**Matching a wanted band gap within crystals that contain oxygen**

This section looks for a band gap of 6.42 eV, within 0.20 eV, among 10 crystals that contain oxygen. We compute the band gap of each candidate separately, with G0W0@PBE in VASP. The crystal structures had been relaxed with r2SCAN+D3(BJ) before these calculations. For all candidates, the mean atomic mass is known in advance. It is given below.

| candidate | mean atomic mass (u) |
|---|---|
| MgZrO3 (P4mm) | 32.7 |
| MgGeO3 (P4mm) | 29.0 |
| LiHO (P4/nmm) | 8.0 |
| MgSn5O6 (Pm) | 59.5 |
| ScHO2 (R-3m) | 19.5 |
| CrO3 (Ama2) | 25.0 |
| MgH2O2 (P-3m1) | 11.7 |
| H2SeO3 (P1) | 21.5 |
| ScHO2 (Cmc2_1) | 19.5 |
| AgCNO (P2_1/m) | 37.5 |

Earlier results for crystals that contain oxygen show that those with a higher mean atomic mass mostly have a smaller band gap. This guides the choice of candidate.

The first candidate is AgCNO. Its band gap comes out at 4.88 eV.

This is too low. So a crystal with a lower mean atomic mass is next: CrO3, with a mean atomic mass of 25.0 u. It gives 3.80 eV.

The calculation for CrO3 moved away from the target. So the rule based on the mean atomic mass does not always hold. The search proceeds. Since the result is too low, MgH2O2 comes next. Its mean atomic mass of 11.7 u is lower. The calculation gives 7.62 eV.

This is too high. So a crystal with a higher mean atomic mass is next: ScHO2 (R-3m), with a mean atomic mass of 19.5 u. It gives 6.33 eV.

This crystal meets the target of 6.42 eV. No more candidates need testing.